Selection of a crystal with a target minimum direct gap from crystals that contain indium

The target is a minimum direct gap of 1.35 eV, within 0.08 eV, among 10 crystals that contain indium. The minimum direct gap is obtained for one candidate at a time from GAM calculations in VASP.

The known mean atomic masses of the candidates are listed in the table below.

| candidate | structure | mean atomic mass (u) |
|---|---|---|
| Sc2Al3InN6 | P-3m1 | 30.81 |
| Na2InH4ClO4 | P4/nmm | 22.02 |
| AlIn4P5 | I-4m2 | 64.11 |
| Na2InH4O4F | P4/nmm | 20.65 |
| GaIn6P7 | R3 | 69.68 |
| Sc2Ga3InN6 | P-3m1 | 41.50 |
| In2CuAgS4 | I-4 | 66.16 |
| Y3Sc2InN6 | P-3m1 | 46.29 |
| Na2InH4BrO4 | P4/nmm | 25.73 |
| InGaZnO4 | R3m | 44.85 |

Among crystals that contain indium, a higher mean atomic mass has mostly gone with a smaller minimum direct gap in earlier results, and the search makes use of this. The search begins with Na2InH4O4F, which gives 3.13 eV. This is too high, so a crystal with a higher mean atomic mass is taken next: InGaZnO4, whose mean atomic mass is 44.85 u. It gives 1.40 eV. The target is reached with InGaZnO4, whose calculated value is 1.40 eV, after two runs.